Target: an effective electron mass of 0.70 mₑ, within 0.02 mₑ. Candidates: 11 crystals that contain strontium. Method: PBEsol in CP2K 2026.2, one crystal per run. For each candidate we already have the band gap from previous calculations, as listed here:

```
candidate     structure  band gap (eV)
Sr2MgSO6          Fm-3m            1.7
K2SrC2O6           R-3m            3.9
Ba3SrTa2O9        P-3m1            3.4
SrSc2ZrO6           R32            3.2
Sr3HfTi2O9         Cmmm            2.1
SrCa2AsBr3       P4/mmm            1.2
Sr3HfTi2O9        P-3m1            2.2
BaSr2CaSb2O        I4mm            0.8
SrCaSn2O6         Fm-3m            1.5
BaSr2Ti2SnO9       P3m1            2.5
Sr2CaAsBr3       P4/mmm            1.3
```

Among crystals that contain strontium, a larger band gap has mostly gone with a larger effective electron mass in earlier results, and this guides which candidate to try next.

The first candidate is Sr2MgSO6, and its effective electron mass comes out at 0.38 mₑ. The result falls short, so we pick SrSc2ZrO6, with a larger band gap of 3.2 eV. Its result is 0.67 mₑ. According to a straight line through the two most recent results, the target corresponds to a band gap of about 3.4 eV. The candidate closest to this value is Ba3SrTa2O9, with 3.4 eV, and it produces 0.63 mₑ. Ba3SrTa2O9 did not follow the rule of thumb and moved the result away from the target. We continue, keeping in mind that band gap is not the whole story. Since the value is too low, the next choice is K2SrC2O6, whose band gap of 3.9 eV is larger. It yields 0.70 mₑ. This crystal falls within the tolerance of the target, so the search ends with it.